A mean nearest-neighbour distance of 2.6313 Å, within 0.0200 Å, is to be found among 10 crystals with the rutile structure. Calculations with PET-OMat-S in UPET are carried out for one candidate at a time.

For all candidates the mean atomic mass is known in advance. The values are given in the following table.

| candidate | mean atomic mass (u) |
|---|---|
| NiF2 | 32.23 |
| VF2 | 29.65 |
| SnS2 | 60.94 |
| CaH2 | 14.03 |
| TiO2 | 26.62 |
| SnO2 | 50.24 |
| CdCl2 | 61.10 |
| SnSe2 | 92.22 |
| SnF2 | 52.24 |
| VS2 | 38.35 |

Earlier results for crystals with the rutile structure show that those with a higher mean atomic mass mostly have a larger mean nearest-neighbour distance. This is used to guide the choice of candidates. A value of 2.0228 Å results for NiF2, the first candidate. A crystal with a higher mean atomic mass is needed because the last value is too low. The choice falls on CdCl2 (mean atomic mass 61.10 u), which gives 2.6365 Å. The target of 2.6313 Å is met within the tolerance, and the search among the crystals ends here.